In this section I try to find which of 11 crystals of four elements has a formation energy of -2.0298 eV/atom to within 0.1000 eV/atom, calculating the formation energy of one candidate after another with r2SCAN in VASP 6.6.1. For each of the candidates, the mean nearest-neighbour distance had already been calculated previously, and the values are listed below.

```
candidate,mean nearest-neighbour distance (Å)
La2ScGaO6 (Fm-3m),2.119
ZrHfSO (P-6m2),2.437
SrTi2PbO6 (I4mm),2.044
MgSnPbS3 (P3m1),2.792
Cd2SiSnAs4 (Aem2),2.450
Ge3Sn2Te4Se (R3m),2.868
CaZr2PbO6 (I-42m),2.186
SnPbTeS (R3m),2.993
ZnBeTeS (R3m),2.344
MgCd2TeSe2 (Cmc2_1),2.649
Sc2Al3InN6 (C2/m),2.153
```

Previous results for crystals of four elements reveal a tendency for a larger mean nearest-neighbour distance to accompany a higher formation energy, and the candidates were chosen with this in mind. I started with MgSnPbS3, and its formation energy comes out as -0.8517 eV/atom. As this is too high, a crystal with a smaller mean nearest-neighbour distance was needed, so Cd2SiSnAs4 (mean nearest-neighbour distance of 2.450 Å) came next and gave -0.1761 eV/atom. This does not fit the rule of thumb, since the result for Cd2SiSnAs4 is further from the target, which means that more than the mean nearest-neighbour distance is involved, and the search continues. Since the result is too high, I chose a crystal with a smaller mean nearest-neighbour distance next, namely SrTi2PbO6 (2.044 Å), and it gives -3.0347 eV/atom. Drawing a straight line through the last two results, the target would be reached at a mean nearest-neighbour distance of about 2.187 Å, so the nearest remaining candidate, CaZr2PbO6 (2.186 Å), was calculated next and gives -3.1620 eV/atom. The value for CaZr2PbO6 moved away from the target instead of toward it, so the mean nearest-neighbour distance is not the whole story, and further candidates were tried. Since the result is too low, I chose a crystal with a larger mean nearest-neighbour distance next, namely ZrHfSO (2.437 Å), and it gives -2.0602 eV/atom. This meets the target of -2.0298 eV/atom within the tolerance, so the search ends with this crystal after five runs.